# Picking out one of the crystals of space group P4/mmm by its Debye temperature

The aim is to find, among 12 crystals of space group P4/mmm, a crystal whose Debye temperature is 396.7 K to within 7.0 K. Each candidate is calculated in turn with SevenNet-0 using SevenNet. Each candidate comes with a known mean atomic mass, listed here.

| candidate | mean atomic mass (u) |
|---|---|
| Ba2TiTaO6 | 60 |
| NaLaTi2O6 | 35 |
| Ba2Sn3PbO9 | 65 |
| SrRu2PbO6 | 59 |
| ZrHfAsC | 89 |
| Cd2Fe6CN | 59 |
| BaCaSn2O6 | 51 |
| Sr2HfRuO6 | 55 |
| NaLaHf2O6 | 61 |
| BaSn2PbO6 | 68 |
| Pb2SeS | 131 |
| NaLaZr2O6 | 44 |

In earlier results for crystals of space group P4/mmm, those with a higher mean atomic mass have mostly had a lower Debye temperature, and this guides the choice here.

The first candidate is BaCaSn2O6, and its Debye temperature comes out at 476.9 K. That is too high, so the next candidate should have a mean atomic mass that is higher: BaSn2PbO6, with 68 u. It gives 430.1 K. The last two results, joined by a straight line, suggest a mean atomic mass of about 80 u. That makes ZrHfAsC the next choice, with 89 u, and it returns 396.8 K. Since this meets the target value 396.7 K, the search is finished.